The aim is to find, among 15 crystals that contain iron, a crystal whose mean nearest-neighbour distance is 2.302 Å within 0.030 Å. We calculate one candidate after another, using PBEsol in Quantum ESPRESSO 7.5.

Each candidate comes with a known mean atomic mass, as listed below.

<table>
<tr><th>candidate</th><th>mean atomic mass (u)</th></tr>
<tr><td>FeSi (CsCl type)</td><td>41.97</td></tr>
<tr><td>Fe3Si (Fm-3m)</td><td>48.91</td></tr>
<tr><td>FeNiMo (P3m1)</td><td>70.16</td></tr>
<tr><td>FeNi2Pt (P4/mmm)</td><td>92.08</td></tr>
<tr><td>SrFe2O3 (Cmmm)</td><td>41.22</td></tr>
<tr><td>CaFeH3 (cubic perovskite)</td><td>19.79</td></tr>
<tr><td>FeCo4Ni3 (P-6m2)</td><td>58.46</td></tr>
<tr><td>NaFeO2 (R-3m)</td><td>27.71</td></tr>
<tr><td>Fe2TeSeS2 (Pm)</td><td>63.73</td></tr>
<tr><td>FePtB2 (Pmc2_1)</td><td>68.14</td></tr>
<tr><td>Sr3FeN3 (P6_3/m)</td><td>51.53</td></tr>
<tr><td>MnFeCoPt (Pmmm)</td><td>91.20</td></tr>
<tr><td>SrMgFeH6 (F-43m)</td><td>19.31</td></tr>
<tr><td>FeCo2S4 (spinel)</td><td>43.14</td></tr>
<tr><td>FeNiPdPt (P2/m)</td><td>104.01</td></tr>
</table>

Within crystals that contain iron, earlier results show the mean atomic masses and mean nearest-neighbour distances mostly rising together, with a higher mean atomic mass usually meaning a larger mean nearest-neighbour distance. This is what guides our choice.

1. The first candidate is MnFeCoPt, and its mean nearest-neighbour distance comes out as 2.561 Å.
2. Too high, so we move to a lower mean atomic mass and try Fe2TeSeS2 (63.73 u). Its result is 2.287 Å.

So this is the crystal in question, and no further candidates need to be checked.